Finding the strain along [111] under uniaxial stress that gives Na2O (antifluorite) a target volume per atom

To find the strain along [111] under uniaxial stress that brings the volume per atom of Na2O (antifluorite) to 14.486 Å³ (within 0.020 Å³), I ran a series of PBE calculations in the unnamed plane-wave code. Keep in mind that I can only compute at -2.4, -1.2, 0, +1.2 and +2.4 %.

At +1.2 % the first calculation gives 14.641 Å³.

At this point the value is too high. Since stretching a crystal usually gives it more volume, I moved to -1.2 %, which gave 14.485 Å³. So -1.2 % does it, with 14.485 Å³, close enough to 14.486 Å³. It took two runs.